# Selection among crystals of four elements by density

Among 13 crystals of four elements, a crystal is sought whose density is 8.35 g/cm³ ± 0.20 g/cm³. Candidates are calculated one by one with SevenNet-0 in SevenNet.

The following table gives the known mean atomic mass of all candidates.

<table>
<tr><th>candidate</th><th>structure</th><th>mean atomic mass (u)</th></tr>
<tr><td>TiSnPb2Se6</td><td>Pmm2</td><td>105.48</td></tr>
<tr><td>YScInN3</td><td>C2/m</td><td>48.45</td></tr>
<tr><td>Si2Ge3SnN8</td><td>Pm</td><td>36.06</td></tr>
<tr><td>GaIn4Sb3As2</td><td>Cm</td><td>104.41</td></tr>
<tr><td>Hf2TiC2O</td><td>I4/mmm</td><td>74.14</td></tr>
<tr><td>Mg4HfTiO8</td><td>P222_1</td><td>32.25</td></tr>
<tr><td>CaMgCrO4</td><td>I4mm</td><td>25.77</td></tr>
<tr><td>HfCo2Si4Ge</td><td>Pm</td><td>60.17</td></tr>
<tr><td>Ba2CoNiO5</td><td>P4/mmm</td><td>52.48</td></tr>
<tr><td>Ca2PH3O6</td><td>P-62m</td><td>17.51</td></tr>
<tr><td>Li2MgGeO4</td><td>C2/m</td><td>21.85</td></tr>
<tr><td>AlIn2SbAs2</td><td>Imm2</td><td>88.04</td></tr>
<tr><td>Ga3InGe2S8</td><td>C222</td><td>51.84</td></tr>
</table>

Among crystals of four elements, a higher mean atomic mass has in earlier results mostly gone with a higher density. The choice of candidates follows this rule.

The first run, on CaMgCrO4, yields 3.71 g/cm³. The value is below the target, which calls for a higher mean atomic mass. Hf2TiC2O, at 74.14 u, gives 10.62 g/cm³. From a straight line through the two latest results, the mean atomic mass sought is about 58.25 u, so HfCo2Si4Ge, whose mean atomic mass of 60.17 u is nearest among those remaining, is calculated next. It gives 6.69 g/cm³. The closest result, 6.69 g/cm³, belongs to HfCo2Si4Ge. According to the results and the rule that guided the search, the wanted crystal should have a mean atomic mass of at least 60.17 u and at most 74.14 u. Since no untried candidate lies in this range, the search ends here, after three runs.